To find which of 9 crystals of space group R3 reaches a volume per atom of 14.5 Å³ within 0.2 Å³, calculations with r2SCAN in VASP are made candidate by candidate.

The following table gives the known mean atomic mass of each candidate.

```
candidate  mean atomic mass (u)
In5BN6                    55.75
LaSc2TiO6                 37.27
Nb2PbO6                   54.33
Al3GaO6                   24.67
Sc2AlGaO6                 28.26
CsKGeH6O6                 23.11
ScAl2GaS6                 36.10
AlIn5N6                   57.09
NaFeAs2O6                 32.47
```

Earlier results for crystals of space group R3 show that those with a higher mean atomic mass mostly have a larger volume per atom, which guides the choice among these candidates.

1. First comes NaFeAs2O6, with a volume per atom of 12.3 Å³.
2. The value falls short, so the choice falls on a higher mean atomic mass: LaSc2TiO6 (37.27 u) yields 12.6 Å³.
3. That is too low, so a crystal with a higher mean atomic mass comes next: Nb2PbO6, whose mean atomic mass is 54.33 u. It gives 13.9 Å³.
4. Since the result is too low, the next candidate has a higher mean atomic mass. This is AlIn5N6, at 57.09 u, and it gives 14.6 Å³.

The crystal thus meets the target within the tolerance, and the search ended.